### Finding a crystal of chosen ionisation energy among films that contain arsenic

One candidate at a time, the ionisation energy of 12 films that contain arsenic is calculated with PBEsol in the unnamed code until one comes to 4.8 eV within 0.1 eV.

For each candidate, the mean nearest-neighbour distance from earlier calculations is as follows.

```
candidate          crystal structure    film  mean nearest-neighbour distance (Å)
In5As3N2(11-20)                  R3m   5.9 Å                                2.321
Ag3AsS4(100)                  Pmn2_1  15.5 Å                                2.299
Al2GaAs2P(11-20)                P3m1   5.9 Å                                2.392
CdPbAsP(010)                      Cc   8.6 Å                                2.570
AlGaIn3As5(010)                   Cm   4.2 Å                                2.466
AlGaAsP(010)                      Cm   5.9 Å                                2.366
Ba2CdAs2(100)                 Cmc2_1   6.8 Å                                2.837
AlIn4As2P3(11-20)                R3m   6.2 Å                                2.495
BaCd2As2(10-11)                P-3m1   6.9 Å                                2.721
AlAsN2O(010)                      Cc   8.7 Å                                1.728
InAs(110)                zinc blende  12.9 Å                                2.621
GaInAs2(11-20)                   R3m   6.2 Å                                2.491
```

Earlier results for films that contain arsenic show that those with a larger mean nearest-neighbour distance mostly have a lower ionisation energy, which guides the choice.

First comes GaInAs2(11-20). Its ionisation energy is 5.0 eV.

The last result is too high, so a crystal with a larger mean nearest-neighbour distance comes next: CdPbAsP(010), at 2.570 Å. It gives 5.0 eV.

That is too high. The next candidate has a larger mean nearest-neighbour distance: InAs(110) (2.621 Å), which gives 4.9 eV.

This crystal is the one sought, and the search ends.